Searching crystals of space group P-4m2 that contain oxygen for a specified minimum optical phonon frequency

Which of 9 crystals of space group P-4m2 that contain oxygen has a minimum optical phonon frequency of 110.29 cm⁻¹, within 2.00 cm⁻¹, is determined by calculating the minimum optical phonon frequency of one candidate at a time with PET-OMat-S in UPET.

The bulk modulus of each candidate is known from earlier calculations and is listed below.

| candidate | bulk modulus (GPa) |
|---|---|
| CdCuO2 | 106.71 |
| HfVRu2O8 | 167.60 |
| ZrHf4TiSi2O16 | 195.94 |
| HfNbO4 | 159.76 |
| Ti3VO8 | 173.76 |
| ZrNbO4 | 163.05 |
| Hf4TiSi2GeO16 | 208.34 |
| MgZnO2 | 120.35 |
| CaCdO2 | 81.85 |

For crystals of space group P-4m2 that contain oxygen, earlier results indicate that the minimum optical phonon frequency is mostly lower where the bulk modulus is higher. This trend is used to select the next candidate. Starting with CaCdO2, the calculated minimum optical phonon frequency is 121.13 cm⁻¹. As the result lies above the target, CdCuO2 is chosen next for its higher bulk modulus of 106.71 GPa. It yields 135.11 cm⁻¹. Against the rule of thumb, CdCuO2 lies further from the target than the previous candidate. The bulk modulus is therefore not the only factor, and the search goes on. As the result lies above the target, HfNbO4 is chosen next for its higher bulk modulus of 159.76 GPa. It yields 107.90 cm⁻¹. Since the value falls short of the target, the search moves to a lower bulk modulus and takes MgZnO2 (120.35 GPa). Its result is 109.70 cm⁻¹. This lies within the tolerance, which identifies this crystal as the one sought.